Question: at which pressure does the density of Sr2CaMoO6 (Fm-3m) reach 4.85 g/cm³, within 0.01 g/cm³? Answered with PET-OMat-S calculations in UPET. Runs are limited to 0, 1.5, 3 and 4.5 GPa.

Initial setting 0 GPa gives 4.69 g/cm³. So far the result is too low. Because pressure raises the density, the search moves to 3 GPa. The result there is 4.81 g/cm³. On a straight line through the last two runs, the target falls at about 4.0 GPa. The run at 4.5 GPa, closest to that, gives 4.87 g/cm³. The search ends without a match. 3 GPa and 4.5 GPa are neighbours among the available settings, and their results bracket 4.85 g/cm³ without either falling within the tolerance. Closest is 4.5 GPa, with 4.87 g/cm³. Linear interpolation puts the target at about 4.0 GPa.